### Li2CN2 (I4/mmm): biaxial strain in the (001) plane needed for a given in-plane stress

At which biaxial strain in the (001) plane does Li2CN2 (I4/mmm) have an in-plane stress of 1.0 GPa? Tolerance 0.2 GPa. Runs use PBEsol in Quantum ESPRESSO. We can compute at -3, -1.5, +1.5 and +3 % and at no other settings.

Initial setting +3 %. Got 1.8 GPa. Value too high at this point. More stretching needs more tensile stress, so we try +1.5 % next. The run gives 1.0 GPa. That is within the tolerance. We stop here.